Using r2SCAN+rVV10 in the unnamed code, we search 10 crystals that contain lead for one with an elastic constant C12 of 107.7 GPa, allowing a deviation of 4.0 GPa. Candidates are calculated one at a time.

Earlier calculations give the formation energy for every candidate, as shown in the following table.

| candidate | structure | formation energy (eV/atom) |
|---|---|---|
| WPbO4 | I4_1/a | -2.1116 |
| WPbSe4 | I4_1/a | -0.2954 |
| Pb3TeSeS | P3m1 | -0.6209 |
| ZrTiPb2O6 | P4mm | -2.6842 |
| BaPbO2 | R-3m | -1.6153 |
| Ba2TiPbO6 | P4mm | -2.7354 |
| PbTiO3 | cubic perovskite | -2.5894 |
| SnPb2I6 | P-3m1 | -0.9371 |
| Ba2TiPbO6 | Fm-3m | -2.7419 |
| TaAlPb2O6 | Fm-3m | -2.4961 |

In earlier results for crystals that contain lead, the formation energy and the elastic constant C12 mostly move in opposite directions, so a higher formation energy points to a lower elastic constant C12. This guides the choice.

The first candidate is TaAlPb2O6, with an elastic constant C12 of 141.0 GPa. Too high. The next choice is BaPbO2, with a higher formation energy of -1.6153 eV/atom, and it yields 23.9 GPa. Drawing a straight line through the previous two points, the target should be near a formation energy of -2.2456 eV/atom. The nearest remaining candidate is WPbO4, at -2.1116 eV/atom, which gives 78.3 GPa. The search ends without finding the crystal. As the rule guiding the search and the results so far suggest, its formation energy should be between -2.4961 eV/atom and -2.1116 eV/atom. No candidate that has not yet been tried lies in this interval. Of the crystals computed, WPbO4 gave the closest value, 78.3 GPa.